This search concerned the pressure needed for Ta2O5 (I4/mmm) to reach a band gap of 1.780 eV, within 0.008 eV. The band gap was calculated with PBE, using CP2K. Only the settings 0, 2.5, 5 and 7.5 GPa were available for the runs.

At 7.5 GPa, the first run gave 1.843 eV. At the outermost setting the value was too high. This left the settings on one side only, and of these 2.5 GPa was taken next. It gave 1.733 eV.

A linear estimate from the last two runs put the target at about 4.6 GPa, so the next run was made at the nearest available setting, 5 GPa. It gave 1.786 eV. That value was close enough to 1.780 eV, and no further runs were made. In total the search took three runs.

The runs were recorded as follows, listed in the order of execution.

| pressure (GPa) | band gap (eV) |
|---|---|
| 7.5 | 1.843 |
| 2.5 | 1.733 |
| 5 | 1.786 |